Dependence of the minimum direct gap of BeIBr (Ima2) on biaxial strain in the (001) plane

The biaxial strain in the (001) plane at which BeIBr (Ima2) attains a minimum direct gap of 4.90 eV, within 0.01 eV, is sought through calculations with PBEsol in GPAW 26.7.0. Structures had previously been relaxed with r2SCAN+D3(BJ). The runs are restricted to -3.6, -2.4, -1.2 and 0 %.

The search starts at −2.4 %, with 4.84 eV. This is too low, and the direction is not yet known, so a second run is made at −1.2 %, giving 4.87 eV. A straight line through the last two runs reaches the target at about 0.0 %, and the nearest available setting, 0 %, gives 4.90 eV. The target of 4.90 eV is thus met within the tolerance.